The aim was to find which of 11 films that contain tungsten had a surface energy of 1.944 J/m², within 0.100 J/m². The surface energy was calculated for one candidate at a time with PBEsol in the unnamed code.

The table below lists the mean nearest-neighbour distance of the candidates, taken from earlier calculations.

```json
[
  {"candidate": "WO3(100)", "crystal structure": "P4/ncc", "film": "5.2 Å", "mean nearest-neighbour distance (Å)": 1.760},
  {"candidate": "TaWMo(100)", "crystal structure": "Fmm2", "film": "6.4 Å", "mean nearest-neighbour distance (Å)": 2.586},
  {"candidate": "WMo2(001)", "crystal structure": "Cmcm", "film": "4.4 Å", "mean nearest-neighbour distance (Å)": 2.552},
  {"candidate": "RuWO4(001)", "crystal structure": "P-42_1m", "film": "11.3 Å", "mean nearest-neighbour distance (Å)": 1.881},
  {"candidate": "Ta4W(100)", "crystal structure": "I4/m", "film": "7.3 Å", "mean nearest-neighbour distance (Å)": 2.702},
  {"candidate": "NiW(110)", "crystal structure": "P4/mmm", "film": "7.5 Å", "mean nearest-neighbour distance (Å)": 2.519},
  {"candidate": "MnW(010)", "crystal structure": "Cmm2", "film": "4.2 Å", "mean nearest-neighbour distance (Å)": 2.458},
  {"candidate": "W2Mo(10-10)", "crystal structure": "CdI2 type", "film": "3.9 Å", "mean nearest-neighbour distance (Å)": 2.464},
  {"candidate": "TiWO4(100)", "crystal structure": "Imm2", "film": "6.0 Å", "mean nearest-neighbour distance (Å)": 1.827},
  {"candidate": "TiWO5(100)", "crystal structure": "Pmn2_1", "film": "3.8 Å", "mean nearest-neighbour distance (Å)": 1.778},
  {"candidate": "NiWO4(110)", "crystal structure": "P2/c", "film": "7.1 Å", "mean nearest-neighbour distance (Å)": 1.862}
]
```

The choice of the next candidate was guided by earlier results for films that contain tungsten: in these, a larger mean nearest-neighbour distance was mostly found together with a higher surface energy.

The first calculation, for Ta4W(100), gave a surface energy of 3.227 J/m². The value exceeded the target, so the search moved to a smaller mean nearest-neighbour distance, taking MnW(010) (2.458 Å). It gave 3.179 J/m². Being too high, this pointed to a crystal with a smaller mean nearest-neighbour distance. The choice was RuWO4(001), with 1.881 Å, and it gave 1.911 J/m². With 1.911 J/m², RuWO4(001) came within the tolerance, and the search stopped after three runs.